At which pressure does the change in volume per atom of Hg3PbTe3Se (P4/mmm) reach −6.760 %, within 0.300 %? We answer this with PBEsol calculations in Quantum ESPRESSO 7.5. The calculations can be set up for the following settings and no others: 1.5, 3, 4.5 and 6 GPa.

The search begins at 6 GPa, with a result of −8.418 %. The first result, taken at an end of the range, was too low. This leaves only one direction open. Running with 4.5 GPa gives −6.694 %. The deviation from the target of −6.760 % is within the tolerance, so no further runs are needed.